Which share of Ba replaced by Pb gives BaSe (rock salt) a volume per atom of 35.5 Å³, within 0.3 Å³? We address this with PBEsol calculations in Quantum ESPRESSO. Calculations are available only at 0, 25, 50, 75 and 100 %.

At 50 %, the first calculation yields 32.0 Å³.

This is below the target. We probe a second setting, 0 %, to find the trend. The result is 35.3 Å³. The search is complete after two runs, as this result lies within the tolerance.